## Search over biaxial strain in the (10-10) plane for the wanted mean nearest-neighbour distance of Li2WGeO6 (R-3)

We want the biaxial strain in the (10-10) plane at which the mean nearest-neighbour distance of Li2WGeO6 (R-3) comes to 1.9394 Å, give or take 0.0009 Å, and we are finding it with PBE in Quantum ESPRESSO. For now, the set of settings we can run is limited to 0, +1.2, +2.4 and +3.6 %.

We started at 0 % and got 1.9266 Å.

So far the result is too low. Since stretching a crystal usually moves its atoms apart, we moved to +2.4 % next, and that gave 1.9395 Å.

That result falls inside the tolerance, which completes the search.